The exercise asked at which biaxial strain in the (001) plane the strain normal to the plane of K2LiVS4 (Fddd) reached 1.002 %, within 0.100 %. Calculations with PET-MAD-S 1.6 in UPET were used to answer it. The available settings were -2, -1, +1 and +2 %, and no calculations were made between or beyond them.

We began at +2 % and obtained -1.249 %.

At this stage the value was too low. It is known that a crystal that is stretched in a plane usually gets thinner across it. The search therefore continued with -1 %, and the result was 0.638 %.

Treating the last two results as lying on a straight line gave an estimate of about -1.6 %, so the next run was made at -2 %, yielding 1.295 %.

We found that the target of 1.002 % fell between the results for -2 % and -1 %, which were adjacent settings. Neither was within the tolerance. The best available setting was therefore -2 %, with 1.295 %, and a straight line between the two results suggested about -1.6 %.

All runs from this exercise are collected in the following table in the order in which they were made.

| strain (%) | normal strain (%) |
|---|---|
| 2 | -1.249 |
| -1 | 0.638 |
| -2 | 1.295 |